To find which of 8 point defects in crystals that contain molybdenum reaches a change in volume per atom of 1.1 % (within 0.1 %), I ran PBE+D3(BJ) in VASP on one candidate after another. The table below lists the distance to the site's neighbours of every candidate, as known from earlier calculations.

```
candidate,crystal structure,defect,mean distance to neighbours (Å)
TaMoSe4,P-6m2,"S-doped, cell of 24 atoms",2.42
Mo4TeSeS6,Pm,"Bi-doped, cell of 24 atoms",2.87
MoSe2,P6_3/mmc,"Fe-doped, cell of 24 atoms",2.45
NbMo3S8,Pmm2,"Sb-doped, cell of 24 atoms",2.83
TaMoSeS3,P3m1,"Nb-doped, cell of 24 atoms",2.46
TaMoS4,P-6m2,"Ga-doped, cell of 24 atoms",2.47
WMo3Se4S4,R3m,"Sb-doped, cell of 24 atoms",2.74
W3MoSe4S4,Cm,"Sb-doped, cell of 24 atoms",2.77
```

In earlier results for point defects in crystals that contain molybdenum, the ones with a larger distance to the site's neighbours mostly had a larger change in volume per atom, which is what I used here.

1. For S-doped TaMoSe4, my first candidate, the change in volume per atom is −0.7 %.
2. To bring the value up, Sb-doped WMo3Se4S4 is chosen for its larger distance to the site's neighbours (2.74 Å). Result: −0.1 %.
3. The value is too low, so Bi-doped Mo4TeSeS6 is tried next for its larger distance to the site's neighbours of 2.87 Å. It gives 2.9 %.
4. The straight line through the last two points hits the target around a distance to the site's neighbours of 2.79 Å. Sb-doped W3MoSe4S4 is closest among the rest, with 2.77 Å, and gives 1.1 %.

So this crystal is the answer, after four runs.